Search over 9 crystals of two elements. Target minimum direct gap: 1.243 eV within 0.200 eV. Each candidate is a separate HSE06 calculation in VASP 6.6.1. The input structures had been relaxed with PBEsol first.

The table lists the mean atomic mass of all candidates, known beforehand.

<table>
<tr><th>candidate</th><th>structure</th><th>mean atomic mass (u)</th></tr>
<tr><td>SiGe</td><td>P-6m2</td><td>50.36</td></tr>
<tr><td>HgN2</td><td>C2/m</td><td>76.20</td></tr>
<tr><td>NaH</td><td>P6_3/mmc</td><td>12.00</td></tr>
<tr><td>Rb2O</td><td>antifluorite</td><td>62.31</td></tr>
<tr><td>ZrS2</td><td>I-42d</td><td>51.78</td></tr>
<tr><td>SiSn</td><td>P6_3mc</td><td>73.40</td></tr>
<tr><td>WO3</td><td>P-42_1m</td><td>57.96</td></tr>
<tr><td>WO3</td><td>P2_1/c</td><td>57.96</td></tr>
<tr><td>Sc2O3</td><td>R3m</td><td>27.58</td></tr>
</table>

The search relies on earlier results for crystals of two elements. In these, the minimum direct gap is mostly smaller where the mean atomic mass is higher.

The search starts with ZrS2, which gives 3.129 eV. The value is too high, so the search moves to a higher mean atomic mass. HgN2 has 76.20 u, and its result is 1.382 eV. This is the crystal the search was for. The search ends.